Calculations with HSE06 in VASP 6.6.1 tell us at which share of Zn replaced by Pb the lattice parameter a of ZnTe (zinc blende) equals 7.018 Å within 0.060 Å. Only the settings 0, 25, 75 and 100 % are available for a run, and the search stays within them.

Starting at 25 %, we find 6.440 Å. We need a second point, because the value is too low and one run does not show the way. At 100 % we get 7.287 Å. The last two runs, joined by a straight line, point to about 76 %. At 75 %, the nearest available setting, we find 6.992 Å. The search ends here, since the result matches 7.018 Å within the tolerance.